r2SCAN calculations in the unnamed code are used to identify, among 9 films that contain hafnium, a crystal whose density of states near the Fermi level equals 0.432 states/eV per atom within 0.009 states/eV per atom. One candidate is calculated at a time.

The mean nearest-neighbour distance of each candidate, as known from earlier calculations, is listed in the following table.

```
candidate	crystal structure	film	mean nearest-neighbour distance (Å)
Hf3Si2(101)	P4/mbm	8.0 Å	2.605
Hf6Al2CN(110)	C2/m	12.7 Å	2.330
HfPtGe2(010)	Pmn2_1	11.5 Å	2.607
ZrHfTi2Si4(100)	–	10 Å, Hf at the surface	2.551
Zr3Hf4NbSi8(001)	–	12 Å, Nb at the surface	2.537
HfTi2CN2(110)	I4/mmm	8.8 Å	2.080
ZrHf2NbSi4(100)	–	11 Å, Nb at the surface	2.606
ZrHfTiN3(11-20)	P3m1	7.8 Å	2.096
HfB2(11-20)	P6/mmm	9.4 Å	2.008
```

Candidates are selected on the basis that, for films that contain hafnium, earlier results mostly link a larger mean nearest-neighbour distance with a higher density of states near the Fermi level.

A value of 0.671 states/eV per atom is obtained for Hf6Al2CN(110), the first candidate. The result lies above the target, and the next candidate is therefore HfB2(11-20), whose mean nearest-neighbour distance is smaller at 2.008 Å. A value of 0.435 states/eV per atom is obtained. The target of 0.432 states/eV per atom is thus met by this crystal, and no further candidates were examined.